In this part I wanted to find out at which strain along [001] under uniaxial stress the volume per atom of PdPtSiGe (Pmc2_1) reaches 15.814 Å³, within 0.005 Å³. To answer this I ran calculations with MACE-MPA-0 in MACE. Only -0.8, 0, +0.8 and +1.6 % could be used as settings in my runs.

I started at 0 % and got 15.780 Å³. Because stretching a crystal usually gives it more volume, and my value was too low, I tried +1.6 % next and obtained 15.845 Å³. From a linear estimate based on the last two runs, the target should be at about +0.84 %. I ran the closest available setting, +0.8 %, and got 15.813 Å³. Since this lies within the tolerance, I took it as the final result and stopped.

For reference, the table gives each of these runs in the sequence I ran them.

```
strain (%)  volume per atom (Å³)
0                         15.780
1.6                       15.845
0.8                       15.813
```